The aim is to identify the strain along [010] under uniaxial stress for which GaIn3Te3Se (Cm) exhibits a transverse strain of −0.221 % within 0.050 %. The calculations employ PET-OMAD-S as implemented in UPET. In the present work, only the settings -1.5, -0.75, +0.75 and +1.5 % were accessible to calculation.

A first calculation is made at −1.5 %, giving 0.535 %. The current value is too high. As a crystal that is stretched in one direction usually shrinks across it, the appropriate next setting is −0.75 %, for which the calculation returned 0.271 %.

A linear estimate based on the last two runs places the target near +0.65 %. The closest available setting is +0.75 %, which yields −0.243 %. With this result inside the tolerance, the search is complete after three runs in total.